## Adjustment of biaxial strain in the (001) plane to a target density in Ta5NbN3 (Cm)

The question is at which biaxial strain in the (001) plane the density of Ta5NbN3 (Cm) reaches 14.209 g/cm³, within 0.020 g/cm³. It is answered by calculations with PET-MAD-S 1.6 in UPET 0.3.1. At settings other than -2, -1, 0, +1 and +2 %, no runs could be done.

A first run is made at 0 %. It gives 14.343 g/cm³. It is known that stretching a crystal usually lowers its density. With the current value too high, the search therefore moves to +2 %, where the result is 14.095 g/cm³.

A linear estimate from the last two results places the target near +1.1 %. The run is made at +1 %, the closest available setting, and yields 14.219 g/cm³. With this value the tolerance is met, and the search is complete.

Each of the runs discussed above appears in the table below, in order of execution.

| strain (%) | density (g/cm³) |
|---|---|
| 0 | 14.343 |
| 2 | 14.095 |
| 1 | 14.219 |